Which of 11 crystals that contain phosphorus has an effective hole mass of 0.102 mₑ, within 0.010 mₑ? The effective hole mass is calculated with r2SCAN in VASP, one candidate at a time.

Earlier calculations have already determined the band gap of each candidate. These values are listed here.

| candidate | band gap (eV) |
|---|---|
| Be2SiGeAs2P2 (P1) | 0.9 |
| Al2Ga6AsP7 (P3m1) | 1.6 |
| AlIn5As5P (Pm) | 0.5 |
| Al4SbP3 (P-43m) | 0.9 |
| Al2In4As3P3 (Cm) | 1.1 |
| Ga5SbAs3P (Cm) | 0.8 |
| In3As2P (Imm2) | 0.4 |
| Al3InSbAsP2 (Pm) | 1.1 |
| Ga3InSbP3 (Cm) | 0.8 |
| Zn2GaPN4 (I-4) | 2.9 |
| Ga5AsP4 (Cm) | 1.8 |

Earlier results for crystals that contain phosphorus show that those with a larger band gap mostly have a larger effective hole mass. This guides the choice of candidates.

1. For Ga5AsP4, chosen first, the result is 0.208 mₑ.
2. This is too high, so a crystal with a smaller band gap is taken next: Al2Ga6AsP7, with 1.6 eV. It gives 0.343 mₑ.
3. The result for Al2Ga6AsP7 does not follow the rule of thumb, since it is further from the target. The band gap is only part of the picture, and the search goes on. Since the value exceeds the target, we turn to a crystal with a smaller band gap, Be2SiGeAs2P2 (0.9 eV). Its result is 0.275 mₑ.
4. Since the value exceeds the target, we turn to a crystal with a smaller band gap, In3As2P (0.4 eV). Its result is 0.077 mₑ.
5. Joining the last two results by a straight line gives a band gap of about 0.5 eV for the target. Among those left, AlIn5As5P is closest, at 0.5 eV, and it gives 0.096 mₑ.

With a result this close to 0.102 mₑ, this crystal is the one looked for, and the search is complete.